This section describes a search for the strain along [001] under uniaxial stress that brings the transverse strain of ZnCdHg2Te4 (Pmm2) to -0.543 %, within 0.090 %. All runs use r2SCAN in VASP. Calculations are available only at the following settings: -2.4, -1.2, +1.2 and +2.4 %.

The search begins at -1.2 %, where the result is 0.461 %. The present value is too high. As a crystal that is stretched in one direction usually shrinks across it, the appropriate next setting is +2.4 %. The calculation at this setting gives -0.944 %. On a linear estimate from the last two runs, the target lies near +1.4 %. The closest setting available is +1.2 %, and the result there is -0.487 %. This is sufficiently close to -0.543 %, and the search concludes at this point.